The question was which of 13 films that contain molybdenum had a surface energy of 1.74 J/m², within 0.06 J/m². We calculated the surface energy one candidate at a time, with PET-OMAD-S in UPET 0.3.1. The table below gave the mean nearest-neighbour distance for every candidate, taken from earlier calculations.

```
candidate	crystal structure	film	mean nearest-neighbour distance (Å)
TiMo2S4(010)	C2/m	6.3 Å	2.3439
NbWMo(010)	Fmm2	11.2 Å	2.7002
TiMo4(010)	Fmmm	6.8 Å	2.6633
Ti3MoSi2C6(100)	C2	4.8 Å	1.8695
Ta2WMo2(100)	C2/m	6.5 Å	2.6178
AlMo(010)	Cmmm	8.7 Å	2.6064
W2Mo3(100)	C2/m	12.9 Å	2.6204
Ta6Mo(001)	C2/m	14.5 Å	2.7345
W4Mo(010)	Fmmm	6.8 Å	2.6735
MoO2(001)	P4_2/mnm	4.0 Å	1.9312
TiTaMo2(010)	Imm2	8.9 Å	2.6167
WMo3(110)	P4/mmm	4.5 Å	2.5701
OsMo(11-20)	WC type	9.6 Å	2.6006
```

For films that contain molybdenum, earlier results suggested that when the mean nearest-neighbour distance was larger, the surface energy was mostly higher too. That steered the choice.

1. The search began with AlMo(010), at 2.06 J/m².
2. That was too high, so the next crystal had a smaller mean nearest-neighbour distance. It was WMo3(110), with 2.5701 Å, and it gave 3.00 J/m².
3. WMo3(110) broke the rule of thumb and moved away from the target, so more than mean nearest-neighbour distance was at play. The search went on. Since the result was above the target, we moved to a smaller mean nearest-neighbour distance and took MoO2(001) (1.9312 Å), which gave 1.74 J/m².

So this crystal was the one, and the search ended.